Which of 9 crystals with the rock-salt structure has a density of 6.653 g/cm³, to within 0.100 g/cm³? To answer this, the density is calculated for individual candidates in turn, using LDA in ABINIT 10.8.3. Each candidate is listed below together with its known mean atomic mass.

| candidate | mean atomic mass (u) |
|---|---|
| LaSb | 130.3 |
| ZrC | 51.6 |
| PbTe | 167.4 |
| TmSb | 145.3 |
| NdSb | 133.0 |
| CrB | 31.4 |
| PbS | 119.6 |
| MgS | 28.2 |
| LaTe | 133.3 |

For crystals with the rock-salt structure, earlier results indicate that the density is mostly higher where the mean atomic mass is higher. This trend is used to select the next candidate.

The initial candidate is MgS, which gives 2.771 g/cm³.

With the result too low, a candidate with a higher mean atomic mass is selected, namely LaTe at 133.3 u. It yields 6.930 g/cm³.

Using a linear estimate from the last two results, the target corresponds to a mean atomic mass of about 126.3 u. LaSb is closest with 130.3 u, and its calculation yields 6.592 g/cm³.

The crystal sought has thus been found after three runs.